The question is which of 10 crystals of three elements has a maximum zone-centre phonon frequency without LO shift of 319.12 cm⁻¹, within 20.00 cm⁻¹. I calculated candidates one at a time using SevenNet-l3i5 in SevenNet 0.13.0. For each candidate, the mean nearest-neighbour distance from earlier calculations is as follows.

| candidate | mean nearest-neighbour distance (Å) |
|---|---|
| CuIrW2 (Pmm2) | 2.7300 |
| TiRuO3 (Cc) | 1.9706 |
| Cu2PbO2 (I4_1/amd) | 1.9788 |
| Cd2HgF6 (P-3m1) | 2.3776 |
| MgHgF4 (Cmmm) | 2.0756 |
| ZnCuO2 (I4_1/amd) | 2.1302 |
| Hg5Te3Se2 (R3m) | 2.7832 |
| ZnSnO3 (C2/m) | 2.0058 |
| MnCrSe2 (P4/mmm) | 2.6672 |
| Al3GaSe6 (R-3) | 2.5630 |

I chose the next candidate using a trend from earlier results for crystals of three elements: where the mean nearest-neighbour distance is larger, the maximum zone-centre phonon frequency without LO shift is mostly lower. The first candidate is ZnCuO2, and its maximum zone-centre phonon frequency without LO shift comes out as 423.47 cm⁻¹. Since the result is above the target, I picked Cd2HgF6, with a larger mean nearest-neighbour distance of 2.3776 Å. Its result is 344.69 cm⁻¹. That is too high, so next is a crystal with a larger mean nearest-neighbour distance: Al3GaSe6, with 2.5630 Å. It gives 326.36 cm⁻¹. This crystal is the match, and the search is finished after three runs.